Search for a target substitution energy among gallium-doped crystals

This section looks for a substitution energy of 1.1 eV, to within 0.2 eV, among 11 gallium-doped crystals. The substitution energy of each candidate is computed separately with PBE+D3(BJ) in VASP.

Earlier calculations give the change in volume per atom for every candidate, as shown in the following table.

```
candidate  crystal structure                      defect  change in volume (%)
WMo3S8                 P-6m2  Ga-doped, cell of 48 atoms                  0.79
CrSiTe3                  R-3  Ga-doped, cell of 30 atoms                 -1.72
ZnAl2SiO6              P-3m1  Ga-doped, cell of 40 atoms                 -2.88
NbSnS4                 P-3m1  Ga-doped, cell of 24 atoms                 -3.21
Sn3Se2S4               P-3m1  Ga-doped, cell of 36 atoms                 -3.27
MgAl2SiO6              P-3m1  Ga-doped, cell of 40 atoms                 -0.20
ZnSiN2                   R3m  Ga-doped, cell of 28 atoms                  0.58
NbWSe4                 P-6m2  Ga-doped, cell of 24 atoms                  2.34
TaMoS4                 P-6m2  Ga-doped, cell of 24 atoms                  2.21
NbW2MoSe8               Pmm2  Ga-doped, cell of 24 atoms                  2.13
W4Te3Se5                P3m1  Ga-doped, cell of 36 atoms                  0.99
```

Among gallium-doped crystals, a larger change in volume per atom has mostly gone with a higher substitution energy in earlier results, and the search uses this as a guide.

1. Starting with Ga-doped Sn3Se2S4, the result is 0.8 eV.
2. Being below the target, this calls for a larger change in volume per atom. Ga-doped ZnAl2SiO6, at -2.88 %, gives 1.2 eV.

This crystal satisfies the tolerance and is the one looked for, and the search concludes after two runs.